**Finding the pressure at which NiRuSi4 (R-3m) reaches a target density**

The aim of this numerical experiment is to find the pressure at which the density of NiRuSi4 (R-3m) reaches 5.635 g/cm³, within 0.010 g/cm³, using PBEsol calculations in GPAW. Within the present set of calculations, the setting can take only the values 0, 2, 4 and 8 GPa, and values in between are not accessible.

The search opens with a run at 0 GPa, which gives 5.392 g/cm³. As the current result is too low and pressure raises the density, the search continues on the side this indicates, with 2 GPa. That run gives 5.456 g/cm³. From a straight line through the last two points, the target should lie at about 7.6 GPa. The closest setting that can be used is 8 GPa, which yields 5.631 g/cm³. The target of 5.635 g/cm³ is thus met within the tolerance, which concludes the search.